**Searching crystals of space group P4/nmm for a chosen band gap**

The question is which of 12 crystals of space group P4/nmm has a band gap of 4.88 eV, within 0.20 eV. We calculate the band gap with GLLB-SC in GPAW 26.7.0, one candidate at a time. The structures weren't relaxed again. They had been relaxed with rev-vdW-DF2 before. The mean atomic mass of every candidate is known in advance, so here it is.

| candidate | mean atomic mass (u) |
|---|---|
| TlF | 111.69 |
| CaSnCl4 | 50.10 |
| PbIF | 117.70 |
| CaPbCl4 | 64.85 |
| BiIO | 117.29 |
| LiHO | 7.98 |
| PbO | 111.60 |
| BaGeCl4 | 58.63 |
| SrGeCl4 | 50.34 |
| CdSnO2 | 65.78 |
| BaSnF4 | 55.34 |
| SrO | 51.81 |

We can lean on what is known for crystals of space group P4/nmm. There, those with a higher mean atomic mass have mostly shown a smaller band gap, and this guides the choice.

For the first run we take BiIO and get 3.04 eV.

The value is below the target, so we move to CdSnO2, with its lower mean atomic mass of 65.78 u. It gives 1.65 eV.

The rule of thumb doesn't hold for CdSnO2: the result got further from the target, so other things matter besides the mean atomic mass. We're under the target, so the next candidate should have a lower mean atomic mass. LiHO has 7.98 u, and it comes out at 8.17 eV.

Using a straight line through the two latest results, we'd want a mean atomic mass of about 37.15 u. Among those left, CaSnCl4 is nearest at 50.10 u, and its result is 5.00 eV.

That is within the tolerance, so this crystal is the one we were looking for, found after four runs.